## Finding the biaxial strain in the (010) plane that gives Na2CaSnO4 (C2/m) a target strain normal to the plane

The target is a strain normal to the plane of -0.46 % for Na2CaSnO4 (C2/m), within 0.06 %. We calculate with PET-OMAD-S in UPET to locate the biaxial strain in the (010) plane that gives it. Runs are available at -1.6, -0.8, +0.8 and +1.6 % and at no other setting.

A first calculation at -0.8 % gives 0.33 %. The value so far is too high. Since a crystal that is stretched in a plane usually gets thinner across it, the search moves to +0.8 %, which gives -0.28 %. A straight line through the two latest points meets the target near +1.27 %. At +1.6 %, the closest available setting, we obtain -0.50 %. This falls inside the tolerance, and no further run is needed.

The table that follows summarizes the runs above, ordered as we make them.

```
strain (%)	normal strain (%)
-0.8	0.33
0.8	-0.28
1.6	-0.50
```